Among 13 crystals of four elements, we searched for one with a maximum zone-centre phonon frequency without LO shift of 799.84 cm⁻¹, within 20.00 cm⁻¹, calculating the maximum zone-centre phonon frequency without LO shift with MACE-MPA-0 in MACE for one candidate at a time.

Prior calculations supplied the mean nearest-neighbour distance for the candidates, which is tabulated as follows.

| candidate | mean nearest-neighbour distance (Å) |
|---|---|
| ZrNbSi8Ge2 (Amm2) | 2.52 |
| MgIn2GeO6 (P4/mmm) | 2.01 |
| MnFePd5Pt (Pmmm) | 2.75 |
| HfTi2VO8 (P2) | 1.90 |
| NaCa2Sb3O10 (P4/mmm) | 2.09 |
| CoNiPdPt (P2/m) | 2.65 |
| Co5Ni2Si2Ge2 (P3m1) | 2.33 |
| MnCoCuPb (F-43m) | 2.70 |
| Al3In2As4P (Cm) | 2.47 |
| CrWMo2N4 (P3m1) | 2.13 |
| CaTi2SnO6 (P4/mmm) | 2.11 |
| ZrTaNb2N4 (R-3m) | 2.22 |
| KInSeO (Pmm2) | 2.38 |

For crystals of four elements, earlier results indicated that the maximum zone-centre phonon frequency without LO shift was mostly lower when the mean nearest-neighbour distance was larger. The choice of candidates followed this trend. For CaTi2SnO6, calculated first, the maximum zone-centre phonon frequency without LO shift came out as 737.97 cm⁻¹. The value lay below the target, and the search moved to a smaller mean nearest-neighbour distance. The candidate MgIn2GeO6, with a mean nearest-neighbour distance of 2.01 Å, gave 791.03 cm⁻¹. This crystal was accordingly the one sought, and no further candidates were examined after two runs.